## Search over strain along [0001] under uniaxial stress for a chosen mean nearest-neighbour distance of Zn4CdSe4S (R3m)

Target: a mean nearest-neighbour distance of 2.460 Å for Zn4CdSe4S (R3m), within 0.001 Å. Calculations with PBE in SIESTA search over strain along [0001] under uniaxial stress. The search is limited to runs at -1.5, -0.75, 0, +0.75 and +1.5 %.

A first calculation at +1.5 % yields 2.468 Å. So far the result is too high, and stretching a crystal usually moves its atoms apart. The search therefore moves to 0 %: 2.460 Å. That meets the target of 2.460 Å within tolerance. The search stops here, after two runs.